Screening of crystals that contain germanium by formation energy

Target: formation energy of −0.415 eV/atom, within 0.080 eV/atom, among 12 crystals that contain germanium. Method MACE-MPA-0, program MACE, one candidate per run.

The volume per atom of each candidate, taken from earlier calculations, is listed below.

| candidate | volume per atom (Å³) |
|---|---|
| GeSb2Te4 (I-4m2) | 32.09 |
| In2CdGeAs4 (I-42m) | 28.11 |
| ZrGe2SnO8 (P-1) | 10.40 |
| TiTaSi2Ge2 (C2) | 15.23 |
| MoSiGe (P4mm) | 14.50 |
| GeSnO3 (C2/c) | 15.53 |
| CoNi3Si3Ge (Pm) | 12.33 |
| AlGaGeO5 (Pc) | 12.27 |
| MnCd2Re5Ge4 (Cmmm) | 18.03 |
| CoNi2SiGe5 (Imm2) | 15.33 |
| Ta3Ge (Pm-3n) | 16.66 |
| NbWGe4 (C2/m) | 16.00 |

For crystals that contain germanium, a larger volume per atom has mostly been found together with a higher formation energy in earlier results. The next candidate was selected on this basis. First run, CoNi2SiGe5: formation energy −0.195 eV/atom. Since the result is too high, MoSiGe follows, its volume per atom being smaller at 14.50 Å³. It gives −0.312 eV/atom. This is too high, so a crystal with a smaller volume per atom is taken next: CoNi3Si3Ge, with 12.33 Å³. It gives −0.467 eV/atom. The crystal sought is therefore this one. No further candidates were examined.